The question is at which pressure the volume per atom of Ga2In3As3P2 (R3m) reaches 24.7 Å³, within 0.1 Å³. Calculations with PET-MAD-S 1.6 in UPET 0.3.1 answer it. Each run must use one of the settings 0, 1, 2 and 3 GPa.

At 0 GPa the result is 25.1 Å³. The result up to now is too high. The relevant fact is that pressure lowers the volume per atom. This points toward 1 GPa. At 1 GPa the value is 24.7 Å³. The tolerance is met. The search is complete after two runs.